Finding the biaxial strain in the (0001) plane that gives FeGe (P6/mmm) a chosen density

At which biaxial strain in the (0001) plane does the density of FeGe (P6/mmm) come to 7.068 g/cm³, within 0.020 g/cm³? I answered this with calculations using PBE in Quantum ESPRESSO. Only 0, +1, +2 and +3 % can be used as settings.

A first run at 0 % results in 7.416 g/cm³. At this point the result was too high. It is known that stretching a crystal usually lowers its density, so the next run used +1 % and gave 7.309 g/cm³.

Drawing a straight line through the two most recent results puts the target at roughly +3.3 %. The nearest setting I can use is +3 %. It gives 7.076 g/cm³. This is within the tolerance of the target, so I stopped the search here.